For V2GaC (P6_3/mmc), the question was which biaxial strain in the (0001) plane would bring the mean nearest-neighbour distance to 2.1806 Å, within 0.0008 Å. Runs with r2SCAN+D3(BJ)-ATM+SOC in the unnamed plane-wave code were made to settle it. Calculations were limited to the settings -1, 0, +1 and +2 %.

The search started with a run at 0 %, which gave 2.1745 Å. The result so far was too low. Since stretching a crystal usually moves its atoms apart, the next run used +1 %, which gave 2.1801 Å. The result was close enough to 2.1806 Å, within the tolerance, and the search stopped here.